We want to find which of 10 phosphorus vacancies has a defect formation energy of 4.730 eV, within 0.090 eV. We calculate the defect formation energy for one candidate at a time with r2SCAN in GPAW. The table below lists the maximum shift of a host atom for each candidate, taken from earlier calculations.

| candidate | crystal structure | defect | max. shift of a host atom (Å) |
|---|---|---|---|
| Al3As2P | I-4m2 | P vacancy, cell of 29 atoms | 0.18 |
| B6P | R-3m | P vacancy, cell of 27 atoms | 0.07 |
| Ta2WMoP4 | Cm | P vacancy (next to 1 Mo, 2 Ta and 3 W), cell of 23 atoms | 0.09 |
| AlIn2SbP2 | Imm2 | P vacancy (next to 2 Al and 2 In), cell of 29 atoms | 0.64 |
| Al2AsP | Pm | P vacancy (site 1 of 3), cell of 23 atoms | 0.35 |
| B2PN | P3m1 | P vacancy, cell of 35 atoms | 0.31 |
| Hf3Si3P8 | C2 | P vacancy (site 4 of 4), cell of 27 atoms | 0.30 |
| AlP | Pa-3 | P vacancy, cell of 31 atoms | 0.52 |
| Al4As3P | Pmm2 | P vacancy, cell of 31 atoms | 0.26 |
| Na3P | P6_3/mmc | P vacancy, cell of 23 atoms | 0.35 |

Earlier results show a trend for phosphorus vacancies. When their maximum shift of a host atom is larger, their defect formation energy is mostly lower, so I let this guide the choice.

We begin the search with the P vacancy in Na3P. Its defect formation energy comes out as 3.320 eV. The value falls short of the target. We therefore try the P vacancy in Al3As2P, which has a smaller maximum shift of a host atom of 0.18 Å, and obtain 4.894 eV. We fit a straight line to the last two results and obtain a maximum shift of a host atom of about 0.20 Å for the target. The closest remaining candidate, the P vacancy in Al4As3P with 0.26 Å, gives 4.773 eV. The result falls within the tolerance, so this is the crystal the search is after.